To find the strain along [001] under uniaxial stress at which ZrNbCN (P4/mmm) attains a maximum zone-centre phonon frequency without LO shift of 498 cm⁻¹, within 4 cm⁻¹, we performed a series of CHGNet 0.3.0 calculations with the chgnet package. Since runs are possible only at -1.5, -1, -0.5 and 0 %, the answer is restricted to these values.

The first calculation, at -0.5 %, gives 460 cm⁻¹.

As this falls short of the target and the direction of the dependence was not yet known, we made a second run at 0 % and obtained 422 cm⁻¹.

Drawing a straight line through the last two points suggests that the target is reached at roughly -1.00 %. At the nearest available setting, -1 %, the calculation yields 474 cm⁻¹.

The straight line defined by the last two results crosses the target at approximately -1.46 %, so the next run was made at -1.5 %, the nearest available setting. It yields 497 cm⁻¹.

The result is thus within the tolerance, and the search concluded after four runs in total.